## The pressure at which BN (zinc blende) reaches a target minimum direct gap

The minimum direct gap of BN (zinc blende) is calculated at several values of pressure with PW91 in PySCF, until it reaches 9.076 eV to within 0.010 eV. Structural relaxation was carried out separately, with PBEsol, before these values were calculated. Runs can be carried out at 0, 5, 10 and 20 GPa, and nowhere in between.

The first run, at 0 GPa, gives 8.849 eV. A value below the target from the first run, taken at an end of the range, leaves only one direction open. Next in that direction is 10 GPa, with a result of 8.964 eV.

A straight line through the last two runs reaches the target at about 19.7 GPa. The nearest available setting is 20 GPa, which gives 9.071 eV. As this is within the tolerance around the target, the search ends.

The runs discussed, in the order in which they were done:

<table>
<tr><th>pressure (GPa)</th><th>minimum direct gap (eV)</th></tr>
<tr><td>0</td><td>8.849</td></tr>
<tr><td>10</td><td>8.964</td></tr>
<tr><td>20</td><td>9.071</td></tr>
</table>